**Searching among crystals that contain sulfur for a prescribed band gap**

This section follows a search among 13 crystals that contain sulfur for a band gap of 0.79 eV, within 0.09 eV, in which the candidates are calculated one at a time with WC in Quantum ESPRESSO. The geometries on which these values rest were obtained earlier by relaxation with PBEsol. The mean atomic mass is already known for every candidate and is listed in the table below.

```
candidate            mean atomic mass (u)
ZnS (P6_3mc)                         48.7
ZnHg3S4 (P-43m)                      99.4
Zn3Hg2SeS4 (R3m)                     80.5
Mg2ZnCdS4 (Pm)                       44.3
CdPb4SeS4 (Cm)                      114.8
Mg2ZnCdS2O2 (Pm)                     40.3
Cu4Hg2GeSnS8 (Amm2)                  68.9
Zn3Hg2Te3S2 (Cm)                    104.4
CdCu3S4 (P3m1)                       53.9
Ag3AsS3 (R3c)                        70.7
Zn2SeS (F-43m)                       60.4
Na4Mg2SeS3 (Fmm2)                    31.6
Mg2Cd3TeS4 (I-4m2)                   64.2
```

Earlier results for crystals that contain sulfur show that those with a higher mean atomic mass mostly have a smaller band gap. This guides the choice among the candidates.

1. A first calculation, for Na4Mg2SeS3, gives 2.57 eV.
2. As the last result is too high, we move to Ag3AsS3, whose mean atomic mass is higher at 70.7 u, and obtain 0.79 eV.

This meets the target 0.79 eV within the tolerance, and the search among the crystals concludes after two runs.